The task in this entry is to find the share of S replaced by Se at which the volume per atom of NaYS2 (R-3m) comes to 24.07 Å³, with a tolerance of 0.20 Å³. I use SevenNet-0 in SevenNet. Calculations can be done at 0, 33.3, 50, 83.3 and 100 % and at no other settings.

A first calculation at 0 % yields 23.05 Å³. I began at an extreme setting, and the value came out too low. That leaves the settings on a single side, and of these I take 33.3 % next. The result is 24.09 Å³. This meets the target of 24.07 Å³ within the tolerance, so no further run is needed. The runs, interpolated, place the exact value 24.07 Å³ near 32.7 %.